We look for a crystal among 10 crystals that contain lead whose volume per atom is 26.23 Å³, to within 0.40 Å³. Candidates are calculated one by one with LDA in SIESTA 5.4.2. Before the search, we already know the mean atomic mass of each candidate, as listed below.

\begin{tabular}{lr}
\hline
candidate & mean atomic mass (u) \\
\hline
BaPbO3 (Imma) & 78.51 \\
Sn3PbO4 (Amm2) & 78.42 \\
AlPbS2F (P4/mmm) & 63.46 \\
MgSnPbBr6 (P312) & 92.18 \\
NiPb3P4 (I-42m) & 100.52 \\
Pb2SeS (Pmn2\_1) & 131.36 \\
HfPbO3 (P4mm) & 86.74 \\
Ge2Pb3C (P3m1) & 129.81 \\
SnPbSe2 (Amm2) & 120.96 \\
GePbSeS (Pm) & 97.72 \\
\hline
\end{tabular}

The choice is guided by what earlier results show for crystals that contain lead: where the mean atomic mass is higher, the volume per atom is mostly larger as well.

The search begins with GePbSeS, and the result is 24.35 Å³. Since the value falls short of the target, NiPb3P4 was taken next because of its higher mean atomic mass of 100.52 u. The result is 24.55 Å³. Too low. Moving to a higher mean atomic mass, the search takes SnPbSe2, at 120.96 u, which returns 26.19 Å³. This is the crystal we were looking for, and the search ends here.